Target: volume per atom of 15.15 Å³ for LaRu4P12 (Im-3), within 0.01 Å³. Setting to vary: strain along [001] under uniaxial stress. Calculations with PBEsol in the unnamed plane-wave code. Settings are limited to -1, -0.5, 0, +0.5 and +1 %. Other values cannot be run.

Run 1, at 0 %, gives 15.22 Å³.
Value too high at this point. Stretching a crystal usually gives it more volume, so we try -0.5 % next. The run gives 15.19 Å³.
A line through the last two points hits the target near -1.17 %. Closest option is -1 %. Got 15.15 Å³.
The result is within the tolerance. The search is finished after three runs.

All runs so far, in the order they were made:

\begin{tabular}{lr}
\hline
strain (\%) & volume per atom (Å³) \\
\hline
0 & 15.22 \\
-0.5 & 15.19 \\
-1 & 15.15 \\
\hline
\end{tabular}